# Finding a crystal with the right ionisation energy among films with (110) faces

Let's find a crystal among 14 films with (110) faces whose ionisation energy is 8.174 eV, within 0.200 eV. We run VASP 6.6.1 with PBE on one candidate at a time. Each candidate's mean nearest-neighbour distance is already known from earlier calculations, and the table collects them:

```
candidate	crystal structure	film	mean nearest-neighbour distance (Å)
HfSnS4(110)	Imma	10.4 Å	2.4661
Ba2AgSb(110)	Heusler	8.9 Å	3.5529
Na2S(110)	antifluorite	13.9 Å	2.7942
AlP(110)	zinc blende	7.8 Å	2.3455
TiNiSi(110)	half-Heusler	7.9 Å	2.3389
HfTiO4(110)	I4_1/amd	7.2 Å	1.8791
ZrTiO4(110)	Pmc2_1	7.2 Å	1.8838
SiO2(110)	I-4	12.5 Å	1.6060
CaO(110)	rock salt	6.8 Å	2.2492
HgSe(110)	zinc blende	11.1 Å	2.6623
K2BrCl(110)	P4/mmm	6.6 Å	3.1957
ZnBeSe2(110)	I-42d	3.9 Å	2.2175
TiO2(110)	I4_1/amd	4.0 Å	1.8364
YSc2GaIn2N6(110)	–	10 Å, Ga at the surface	2.1602
```

Earlier results for films with (110) faces show that those with a larger mean nearest-neighbour distance mostly have a lower ionisation energy, and we use this to guide the choice. We start with K2BrCl(110), and its ionisation energy comes out as 6.125 eV. As the result falls short of the target, AlP(110), with a smaller mean nearest-neighbour distance of 2.3455 Å, is calculated next and gives 5.770 eV. AlP(110) doesn't follow the rule of thumb, since its result lies further from the target. So there is more to it than the mean nearest-neighbour distance. With the value below the target, TiO2(110) is tried next for its smaller mean nearest-neighbour distance of 1.8364 Å. The result is 6.020 eV. This is below the target. The next crystal is SiO2(110), whose mean nearest-neighbour distance of 1.6060 Å is smaller. It gives 8.107 eV. That settles it: this is the crystal we were looking for, found after four runs.